The aim is to find, among 12 crystals of space group P2_13 that contain silicon, a crystal whose lattice parameter a is 4.92 Å to within 0.02 Å. Candidates were calculated one after another using r2SCAN in VASP. The mean atomic mass is available for all candidates and is tabulated here.

| candidate | mean atomic mass (u) |
|---|---|
| CoSi | 43.5 |
| MoSi | 62.0 |
| FeSi | 42.0 |
| BaPtSi | 120.2 |
| IrSi | 110.2 |
| RuSi | 64.6 |
| PtSi | 111.6 |
| RhSi | 65.5 |
| OsSi | 109.2 |
| NiSi | 43.4 |
| PdSi | 67.3 |
| CrSi | 40.0 |

Earlier results for crystals of space group P2_13 that contain silicon show that those with a higher mean atomic mass mostly have a larger lattice parameter a. This tendency guides the choice of the next candidate.

For IrSi, the first candidate, the calculated lattice parameter a is 4.74 Å.

The next candidate is BaPtSi, selected for its higher mean atomic mass of 120.2 u, since the previous value was too low. Its result is 6.68 Å.

Linear estimate from the last two results: a mean atomic mass of about 111.1 u. The closest remaining candidate is PtSi, at 111.6 u. It gives 4.93 Å.

This crystal meets the target within the tolerance and is the one sought.